I sought the uniaxial strain along z at which the shortest interatomic distance of Ti (hcp) reaches 2.834 Å within 0.004 Å, using PBEsol calculations in the unnamed code. Calculations can be carried out only at the following settings: -2.5, -2, -1.5, -1, -0.5, 0, +0.5, +1, +1.5, +2, +2.5 and +3 %.

I started the search at -1.5 %, which gave 2.815 Å.

The value obtained so far was too low. Since stretching a crystal usually moves its atoms apart, I chose +1.5 % as the next setting, which gave 2.870 Å.

A straight line through the last two runs reaches the target at about -0.46 %. The nearest available setting is -0.5 %, which gave 2.833 Å.

With this value inside the tolerance, I stopped the search after three runs in total.